Sought: which of 12 crystals of space group P2_1/c has a band gap of 1.425 eV, within 0.100 eV. The band gap is calculated with PBEsol in the unnamed code, one candidate at a time.

The candidates and their mean nearest-neighbour distance, taken from earlier calculations:

```
candidate,mean nearest-neighbour distance (Å)
MgInPO5,1.705
ZnP4,2.236
ScAl2BiO6,1.848
HfVSe4,2.490
HfTiPb2O6,2.108
Li2SO4,1.612
Rh2SiGe,2.410
TiSiO4,1.800
ZrHfO4,2.085
GeSnO4,1.920
IrSnSe,2.514
AlWO4,1.914
```

The choice was guided by earlier results for crystals of space group P2_1/c: where the mean nearest-neighbour distance is larger, the band gap is mostly smaller.

1. For AlWO4, taken first, the band gap is 0.000 eV.
2. Too low. Next comes MgInPO5, whose mean nearest-neighbour distance is smaller (1.705 Å). Result: 2.903 eV.
3. The last two results, joined by a straight line, point to a mean nearest-neighbour distance of about 1.811 Å. Nearest among those left is TiSiO4 (1.800 Å), which gives 1.488 eV.

With 1.488 eV, TiSiO4 meets the target. This took three runs.